Which of 13 crystals that contain lead has an effective hole mass of 0.60 mₑ, within 0.04 mₑ? We calculate the effective hole mass with PBE in GPAW, one candidate at a time.

Earlier calculations give the minimum direct gap for every candidate, as shown in the following table.

| candidate | structure | minimum direct gap (eV) |
|---|---|---|
| ZrPbSeO2 | P4/mmm | 1.106 |
| MgPbTeSe | P3m1 | 1.833 |
| Cu2SiPbSe4 | I-4 | 1.113 |
| ZrSnPb2O6 | P4mm | 2.555 |
| MgPbTeSe | R3m | 0.925 |
| K2SnPbCl6 | P4/mmm | 1.333 |
| CsLiPb2Cl6 | P4/mmm | 2.196 |
| Cs2Pb2I3Cl3 | Pmmm | 1.302 |
| CdPb2As2 | Cmc2_1 | 0.533 |
| TiPb3F10 | Pmmm | 2.008 |
| ZrTiPb2O6 | Imm2 | 2.834 |
| WPbO4 | P2_1/c | 2.619 |
| PbZrO3 | Amm2 | 2.903 |

Earlier results for crystals that contain lead show that those with a larger minimum direct gap mostly have a larger effective hole mass. We use this to guide the choice of the next candidate.

The search starts with CsLiPb2Cl6, which gives 0.23 mₑ. Since the result is below the target, we look for a larger minimum direct gap. PbZrO3, at 2.903 eV, gives 0.61 mₑ. With a result this close to 0.60 mₑ, this crystal is the answer, found after two runs.